Which of 11 films that contain magnesium has an electron affinity of 0.455 eV, within 0.100 eV? The electron affinity is calculated for one candidate at a time, with TASK in VASP. Before these calculations, the structures had been relaxed with HSE06. Earlier calculations report the band gap for all candidates. The values are collected in the following table.

| candidate | crystal structure | film | band gap (eV) |
|---|---|---|---|
| MgTe(11-20) | NiAs type | 8.4 Å | 3.86 |
| BaMg2As2(11-20) | P-3m1 | 13.4 Å | 2.45 |
| MgNiO3(0001) | R-3 | 13.5 Å | 1.22 |
| MgSiO3(110) | Cmcm | 10.3 Å | 5.59 |
| Sr2MgSb2(010) | Cmc2_1 | 8.8 Å | 1.91 |
| SrMg2As2(11-20) | P-3m1 | 17.6 Å | 2.64 |
| Mg2CdSe3(010) | Cc | 12.7 Å | 3.79 |
| MgSn2Pb2Se5(010) | Imm2 | 12.0 Å | 1.56 |
| MgGeO3(10-11) | R-3 | 4.1 Å | 4.81 |
| Mg3N2(10-10) | P6_3/mmc | 12.0 Å | 1.41 |
| MgZn2P2(11-20) | P-3m1 | 5.9 Å | 1.58 |

Among films that contain magnesium, a larger band gap mostly goes with a smaller electron affinity. This follows from earlier results and guides the search.

1. The first candidate is BaMg2As2(11-20). Its electron affinity comes out at 1.608 eV.
2. Since the value is too high, we move to a larger band gap. The candidate is Mg2CdSe3(010) (3.79 eV), which gives 2.746 eV.
3. The result for Mg2CdSe3(010) moved away from the target, against the rule of thumb. So the band gap is not all that counts. The search goes on. Since the value is too high, we move to a larger band gap. The candidate is MgSiO3(110) (5.59 eV), which gives 0.495 eV.

This crystal is the one we looked for. The search ends here.